Our question concerns BeAl (WC type): what pressure brings its lattice parameter a to 2.66 Å, give or take 0.01 Å? To find out, we run SevenNet-0 calculations in SevenNet. You are limited to the settings 0, 4, 8, 12 and 16 GPa, and no runs can be made at values in between.

Our first run is at 0 GPa, and it comes out at 2.76 Å.

Since the value is too high and pressure usually shortens the lattice parameters, there is no need to test settings on the other side. The next run, at 4 GPa, produces 2.72 Å.

We are closer now, but not yet there, so we continue in the same direction to 8 GPa and obtain 2.69 Å.

Fitting a straight line through the last two runs, we expect the target at about 12.0 GPa, so the next run is at 12 GPa, the nearest possible setting. It gives 2.66 Å.

This result is within the tolerance, which completes the search.